The aim is to find the thickness of a film with (110) faces at which KCl (CsCl type) has an electron affinity of 1.357 eV to within 0.005 eV. Each run is a PBE calculation in CP2K. No settings other than 8.1, 10.8, 13.6 and 16.3 Å can be run.

The search begins at 8.1 Å, with a result of 1.407 eV. Since the first run, at the extreme setting, came out too high, the search can only move in one direction. 13.6 Å comes next and gives 1.335 eV. With the target bracketed by the runs at 8.1 Å and 13.6 Å, the run at 10.8 Å gives 1.360 eV. That matches the target of 1.357 eV within the tolerance, and the search stops here.